**Search among films that contain beryllium for a target surface energy**

Among 12 films that contain beryllium, a crystal with a surface energy of 2.117 J/m², within 0.100 J/m², is sought. Each surface energy comes from a PET-OMAD-S calculation in UPET, done one candidate after another.

For the candidates, earlier calculations provide the mean nearest-neighbour distance listed here.

| candidate | crystal structure | film | mean nearest-neighbour distance (Å) |
|---|---|---|---|
| Be3Cu(001) | C2/m | 6.4 Å | 2.169 |
| BeCd4Te3Se2(010) | Cm | 4.3 Å | 2.489 |
| MnBe2(10-10) | P6_3/mmc | 7.1 Å | 2.090 |
| Ta2Be(101) | I4/mcm | 3.8 Å | 2.375 |
| Be4CdSe2S3(11-20) | R3m | 5.4 Å | 2.108 |
| BeTe(110) | zinc blende | 9.9 Å | 2.391 |
| ZnBeHgTe3(010) | Cm | 8.5 Å | 2.497 |
| CaBe2Ge2(100) | P4/nmm | 12.1 Å | 2.442 |
| TiBeB(11-20) | P-6m2 | 9.8 Å | 2.006 |
| BeCdTeSe(11-20) | P3m1 | 6.2 Å | 2.327 |
| Be2Cd2HgTe5(11-20) | R3m | 8.6 Å | 2.585 |
| Be2Cd3TeS4(100) | I-4m2 | 7.7 Å | 2.271 |

Guiding the choice here is a trend from earlier results for films that contain beryllium, in which a larger mean nearest-neighbour distance mostly comes with a lower surface energy.

The search begins with BeTe(110), which gives 0.512 J/m².

Since the result is too low, Be3Cu(001) is chosen for its smaller mean nearest-neighbour distance (2.169 Å). It gives 2.155 J/m².

With the target of 2.117 J/m² met within the tolerance, this crystal is the one that was looked for.